**Screening crystals that contain germanium by band gap**

Target: a band gap of 0.45 eV, within 0.02 eV. Candidates: 10 crystals that contain germanium. Method: LAK in VASP, one calculation per candidate. The geometries come from an earlier relaxation with r2SCAN.

Already known for all candidates is the mean atomic mass, listed below.

```
candidate           structure  mean atomic mass (u)
Co3PtGe4                   Pm                    83
Si4Ge6SnPb                 Pm                    73
PtIrSiGe               Pmn2_1                   122
HfGeO4                   P312                    53
NbW3Si7Ge                  Cm                    76
KGeI3        cubic perovskite                    98
SiGe                       P1                    50
GeSnSb2Te5                 Cm                   119
Ta12Si2GeSn              Fm-3                   151
ZnAg2GeTe4                I-4                   108
```

Earlier results for crystals that contain germanium show that those with a higher mean atomic mass mostly have a smaller band gap, which helps guide the choice. The first candidate is KGeI3, with a band gap of 0.38 eV. Below target. Next is Co3PtGe4, chosen for its lower mean atomic mass (83 u), and it gives 0.00 eV. The value for Co3PtGe4 drifted away from the target despite its mean atomic mass. So mean atomic mass is not all that matters, and the search carries on. Since the value falls short, we turn to Si4Ge6SnPb, with a lower mean atomic mass of 73 u. The result is 0.46 eV. That matches 0.45 eV closely enough, so this crystal is the one.